At which biaxial strain in the (11-20) plane does the density of Li8HfO6 (R-3) reach 4.036 g/cm³, within 0.010 g/cm³? Calculations with PBEsol in Quantum ESPRESSO answer this. We can run at -2.4, -1.2, 0, +1.2 and +2.4 %. No other settings are possible.

First run: at −2.4 %, the value is 4.307 g/cm³. The value so far is too high. We know that stretching a crystal usually lowers its density. This points to 0 % as the next setting. It gives 4.173 g/cm³. A straight line through the two latest points suggests +2.5 %. Running at +2.4 %, as close as the settings allow, gives 4.041 g/cm³. The tolerance is met, so the search ends. It took three runs in total.